The search looks for the strain along [110] under uniaxial stress that brings the transverse strain of TaFeSb (half-Heusler) to -0.598 % within 0.080 %, using PBE calculations in VASP. Runs are possible only at -3, -1.5, +1.5 and +3 %.

A first run at -3 % yields 0.969 %. So far the value is too high. Given that a crystal that is stretched in one direction usually shrinks across it, +1.5 % is run next and produces -0.429 %. Continuing in the same direction to +3 % gives -0.820 %. The search ends without a match: the results for +1.5 % and +3 %, adjacent settings, lie on either side of -0.598 %, yet both miss the tolerance. +1.5 % comes closest, giving -0.429 %. Interpolating linearly between them gives about +2.1 %.

The table below lists all runs described above, in the order in which they were made.

```
strain (%)	transverse strain (%)
-3	0.969
1.5	-0.429
3	-0.820
```